To find the biaxial strain in the (0001) plane at which TiAsCl (P3m1) attains a band gap of 0.57 eV, within 0.01 eV, we performed a series of LDA calculations with Elk. The geometries underlying these results were relaxed with PBE+D3(BJ) in a preceding step. Since runs are possible only at 0, +1, +2 and +3 %, the answer is restricted to these values.

The first calculation, at 0 %, gives 0.46 eV. The opening run used an extreme setting and fell short of the target. This left settings on only one side to test, so +2 % was tried next and yielded 0.67 eV. Drawing a straight line through the last two points suggests that the target is reached at roughly +1.0 %. At the nearest available setting, +1 %, the calculation yields 0.57 eV. This value lies within the tolerance, so the search was complete after three runs.